We want to find the biaxial strain in the (001) plane at which Si5GeN8 (I-4) has a minimum direct gap of 3.79 eV, allowing a tolerance of 0.02 eV. The calculations use PBE in GPAW. The calculations are restricted to the following settings: -3, -1.5, 0, +1.5 and +3 %.

The initial setting is +1.5 %, and it gives 3.59 eV. The value is below the target. Since one run alone does not indicate the direction, we try +3 %, which gives 3.43 eV.

A straight line through the last two runs reaches the target at about -0.4 %. The nearest available setting is 0 %, which gives 3.70 eV. Drawing a straight line through the two most recent points gives roughly -1.0 % for the target. The closest setting we can use is -1.5 %, and it yields 3.78 eV. Since this matches the target of 3.79 eV within the tolerance, no further runs are needed.